Using MACE-MPA-0 in MACE, the Young's modulus was calculated for one candidate at a time, to find which of 13 crystals that contain lead reaches 92.1 GPa, within 6.0 GPa.

Below, each candidate is listed with its mean nearest-neighbour distance as found in earlier calculations.

```
candidate                  mean nearest-neighbour distance (Å)
SiGePbN4 (Pm)                                             1.84
Cd3PbS4 (Pm-3m)                                           2.82
MnPbTe2 (C2/m)                                            3.03
ZnPbCl6 (R-3)                                             2.52
Si4Ge3Sn3PbC5 (Pm)                                        2.09
SnPb2Te4 (Ama2)                                           2.93
SrSnPb (P6_3/mmc)                                         3.15
Sc2HfPbO6 (Pmn2_1)                                        2.13
Cd2PbS3 (P-3m1)                                           2.79
Li2Mg2Pb2O5 (P-3m1)                                       2.24
PbZrO3 (cubic perovskite)                                 2.28
Pb4TeS3 (Pm-3m)                                           3.09
Pb5SeS4 (R-3m)                                            3.02
```

Among crystals that contain lead, a larger mean nearest-neighbour distance has mostly gone with a lower Young's modulus in earlier results, and the search uses this. The search begins with ZnPbCl6, which gives 29.2 GPa. The result lies below the target. We therefore moved to a smaller mean nearest-neighbour distance and tried Si4Ge3Sn3PbC5 (2.09 Å), which gives 88.3 GPa. This crystal meets the target of 92.1 GPa and is the one we wanted. The search took two runs.